The target is a Debye temperature of 535.7 K, within 10.0 K, and the candidates are 14 crystals of space group R3. Calculations with SevenNet-0 in SevenNet are run for one of them at a time.

Before choosing, we list the volume per atom of each candidate, which earlier calculations have already provided.

| candidate | volume per atom (Å³) |
|---|---|
| La5YO9 | 16.16 |
| NiSnBi2O6 | 13.63 |
| Li4TaNb2BiO12 | 11.27 |
| FeSnBi2O6 | 13.98 |
| V3AlO6 | 10.27 |
| MgZnGe2O6 | 10.22 |
| AlBi3O6 | 14.45 |
| AlInGeSnO6 | 11.98 |
| LaLuYAlO6 | 13.59 |
| LuSc2AlO6 | 11.52 |
| AlGa2InS6 | 19.39 |
| LiTi2InO6 | 11.15 |
| GaBi3O6 | 14.94 |
| ScAlInBiO6 | 13.64 |

Among crystals of space group R3, a larger volume per atom has mostly gone with a lower Debye temperature in earlier results. We use this to decide which candidate to try. Our first choice is LaLuYAlO6. The result is 413.9 K. We are below the target, so we move to a smaller volume per atom and take LiTi2InO6 (11.15 Å³). The result is 514.7 K. From a linear estimate based on the last two results, the target lies at a volume per atom of about 10.64 Å³. The nearest remaining candidate, V3AlO6 with 10.27 Å³, gives 471.5 K. The result for V3AlO6 went against the rule of thumb, away from the target. This shows the volume per atom is not the whole story, and the search continues. We are below the target, so we move to a smaller volume per atom and take MgZnGe2O6 (10.22 Å³). The result is 538.0 K. The search is complete after four runs, since this crystal meets the requirement.